Using SevenNet-l3i5 in SevenNet 0.13.0, we search for the share of As replaced by P at which the lattice parameter a of GaAlAs2 (P-4m2) equals 4.00 Å, give or take 0.01 Å. Since calculations could be done at 0, 25, 50, 75 and 100 % only, the question must be answered among these values.

A first calculation at 0 % yields 4.07 Å.

Too high at the outermost setting: the remaining candidates all lie on one side. Moving to 50 %, we obtain 3.97 Å.

Drawing a straight line through the last two results, we expect the target near 35 %. We therefore run at 25 %, the closest available setting, and obtain 4.02 Å.

No available setting meets the tolerance. The neighbouring settings 25 % and 50 % bracket 4.00 Å, yet both miss it. 25 % comes closest, with 4.02 Å, and linear interpolation puts the target at roughly 35 %.